Which of the crystals of space group R3m has the wanted density

Which of 9 crystals of space group R3m reaches a density of 6.742 g/cm³, within 0.090 g/cm³? LDA calculations in VASP 6.6.1 test one candidate at a time.

The mean atomic mass of each candidate is already known:

```
candidate      mean atomic mass (u)
Bi2Sb2Te2Se3S                118.57
MgIrAs2                       91.59
Zn3Cd2Se2S3                   67.51
InBP2                         46.89
Si3Ge2Sn2C3                   50.30
Ga2CS                         45.88
BeSnAs2                       69.39
NbTeSe                        99.83
In2B2As3P                     63.38
```

Since a higher mean atomic mass has mostly meant a higher density for crystals of space group R3m in earlier results, the next candidate is picked by its mean atomic mass. The first candidate, NbTeSe, gives 7.184 g/cm³. This is too high. The next candidate should have a lower mean atomic mass. MgIrAs2, at 91.59 u, gives 6.691 g/cm³. That matches the target of 6.742 g/cm³, so this is the crystal sought, found after two runs.